For PrHg2 (P6/mmm), runs with SevenNet-0 in SevenNet 0.13.0 search for the shear strain between [1-100] and [0001] that brings the mean nearest-neighbour distance to 3.0821 Å, within 0.0010 Å. Runs are possible only at 0, +1.2, +2.4 and +3.6 %.

First run: 0 %, giving 3.0907 Å.

With the first run at a limit of the range and its value too high, the remaining choices all lie on one side. The run at +2.4 % yields 3.0784 Å.

Drawing a straight line through the last two points puts the target near +1.7 %, so +1.2 % comes next and gives 3.0846 Å.

The search ends without a match. Results for +1.2 % and +2.4 %, which are neighbours among the available settings, lie on either side of 3.0821 Å, yet both fall outside the tolerance. The nearer one is +1.2 %, with 3.0846 Å. Linear interpolation puts the target at roughly +1.7 %.